**Searching crystals of four elements for a wanted longitudinal speed of sound**

This search asks which of 14 crystals of four elements reaches a longitudinal speed of sound of 7.832 km/s, within 0.200 km/s. We use MACE-MPA-0+D3(BJ) in MACE and calculate one candidate at a time. We do not need to calculate the mean atomic mass, because it is already known for all candidates, and the table lists it.

| candidate | mean atomic mass (u) |
|---|---|
| Ca3Ag3As2P (P-62m) | 69.4 |
| Li4Ta3NbO12 (R3) | 42.8 |
| SiSn2PbO8 (C2) | 50.1 |
| ZrHfSeO3 (Pmm2) | 66.1 |
| Mg2SiSnO6 (R3) | 29.1 |
| ZrHfSn2S8 (C2/m) | 63.6 |
| Al3BP2N2 (P-4m2) | 22.7 |
| SiGe2SnO8 (Cmmm) | 35.0 |
| AlGa4InN6 (Cm) | 42.1 |
| Al2Ga2InSb5 (R3m) | 91.7 |
| ZnCdBi4O12 (Pm) | 67.0 |
| Al2Ga6P7N (Pm) | 43.9 |
| Li2TaNbO6 (R-3) | 38.4 |
| ZrHfGe2O8 (I-4) | 45.2 |

Our choice was guided by earlier results for crystals of four elements, which show that those with a higher mean atomic mass mostly have a lower longitudinal speed of sound. Our first choice is ZrHfSeO3, with a calculated longitudinal speed of sound of 4.650 km/s. That is too low. The next candidate should have a lower mean atomic mass, so we choose Mg2SiSnO6, with 29.1 u, and obtain 7.786 km/s. With 7.786 km/s, Mg2SiSnO6 is a crystal that meets the target. That took two runs.